Sought: a crystal, out of 13 crystals that contain cadmium, whose band gap is within 0.070 eV of 1.194 eV. Method: PBE+D3. Program: GPAW. One candidate per run. The calculations used structures previously relaxed with PBEsol.

The mean atomic mass of each candidate is already known:

```
candidate           mean atomic mass (u)
Zn3CdSe4 (P3m1)                       78
MgCdSe2 (I-42d)                       74
Cd3Hg2Te4S (Cm)                      128
ZnCd5BiAsP2 (Amm2)                    97
ZnCd5Bi2P2 (Cmmm)                    111
Cd2H2BrClO2 (P3m1)                    47
CdSnO3 (R32)                          56
MgZnCd2F8 (Immm)                      39
CdS (wurtzite)                        72
Cd2TeSe (R3m)                        108
Zn3CdSeS3 (R3m)                       60
CdTe (wurtzite)                      120
Cd4SeS3 (Pm)                          78
```

Trend for crystals that contain cadmium from earlier results: higher mean atomic mass, mostly smaller band gap. The search follows this trend. The first candidate is Zn3CdSeS3. Its band gap comes out as 1.546 eV. Above target, so the next choice is CdS, with a higher mean atomic mass of 72 u. It yields 1.224 eV. With a deviation from 1.194 eV inside the tolerance, this crystal is the one sought.